Finding a crystal with a given minimum direct gap among crystals of space group R3

We search 14 crystals of space group R3 for a crystal whose minimum direct gap is 2.62 eV to within 0.10 eV. Each candidate is calculated separately with PBE, using CP2K 2026.2. All calculations start from structures previously relaxed with PBEsol. Each candidate is listed with its mean atomic mass, which is known beforehand.

| candidate | mean atomic mass (u) |
|---|---|
| Li2BiPO6 | 34.98 |
| Mg2TiGeO6 | 26.51 |
| Sc3AlO6 | 25.78 |
| Sc2GaInSe6 | 74.83 |
| TiCd2SnO6 | 48.74 |
| Fe2SnPbO6 | 53.36 |
| Mg2SiSnO6 | 29.14 |
| Mg2HfSnO6 | 44.18 |
| KLiBi2O6 | 56.00 |
| Na2TaNbO6 | 41.58 |
| HfZn2SnO6 | 52.40 |
| MgZnSn2O6 | 42.31 |
| Li2HfMoO6 | 38.43 |
| BaHfFe2O6 | 52.35 |

Earlier results for crystals of space group R3 show that those with a higher mean atomic mass mostly have a smaller minimum direct gap, and we use this to guide the choice.

The search begins with MgZnSn2O6, for which the minimum direct gap is 2.08 eV.

Since the result is below the target, the next candidate should have a lower mean atomic mass. We choose Li2HfMoO6 (38.43 u), which gives 2.57 eV.

The result is within the tolerance, so this is the crystal we were looking for.